Here we search for the strain along [010] under uniaxial stress that brings the volume per atom of SiGe7 (Amm2) to 22.41 Å³ within 0.02 Å³, using Tersoff in LAMMPS. Our choice is restricted to -1, 0, +1 and +2 %, because these are the only settings at which a run can be done.

The starting run at 0 % comes out at 22.28 Å³.

At this point the value is too low. Recall that stretching a crystal usually gives it more volume. Following this, we move to +1 %, which gives 22.42 Å³.

This is close enough to 22.41 Å³, so the search is complete after two runs.